For SiO2 (P3_221), the pressure is sought at which the minimum direct gap equals 6.279 eV, within 0.030 eV. Calculations with PBEsol, carried out in VASP 6.6.1, provide the answer. Calculations can be performed only at the following settings: 0, 4, 8 and 16 GPa.

The initial run is made at 0 GPa. It gives 5.991 eV. The search began at a setting at the edge of the range, where the value proved too low. This leaves settings on a single side, of which 4 GPa comes next. Its result is 6.165 eV. According to a straight line through the last two points, the target lies at about 6.6 GPa. Of the available settings, 8 GPa is nearest. It yields 6.286 eV. This result agrees with the target of 6.279 eV within the tolerance, and the search ends after three runs.

The table below records each run in the sequence in which it was performed.

\begin{tabular}{lr}
\hline
pressure (GPa) & minimum direct gap (eV) \\
\hline
0 & 5.991 \\
4 & 6.165 \\
8 & 6.286 \\
\hline
\end{tabular}